## A screen of crystals that contain gadolinium for a chosen bulk modulus

Goal: a bulk modulus of 86 GPa, within 4 GPa. Candidates: 11 crystals that contain gadolinium. Method: PBEsol in the unnamed code, one candidate per run.

The table lists the mean nearest-neighbour distance for each candidate. These values come from earlier calculations.

```
candidate,structure,mean nearest-neighbour distance (Å)
GdP,rock salt,2.83
GdSb,rock salt,3.09
Gd3GaO6,R3,2.10
GdAs,rock salt,2.90
GdGaO3,R3c,2.01
GdYSc2O6,Pmn2_1,2.11
Gd2O3,P-4m2,2.28
GdBi,rock salt,3.15
GdGa3O6,C2/m,1.90
Gd2C,R-3m,2.47
Gd4BiSbN4,P4/mmm,2.50
```

Among crystals that contain gadolinium, earlier results link mean nearest-neighbour distance and bulk modulus: those with a larger mean nearest-neighbour distance mostly have a lower bulk modulus. This helps us pick.

1. We calculate GdSb first. It gives 62 GPa.
2. The result is below the target. Next: a crystal with a smaller mean nearest-neighbour distance, namely GdP (2.83 Å). Result: 86 GPa.

This is the crystal we wanted. It took two runs.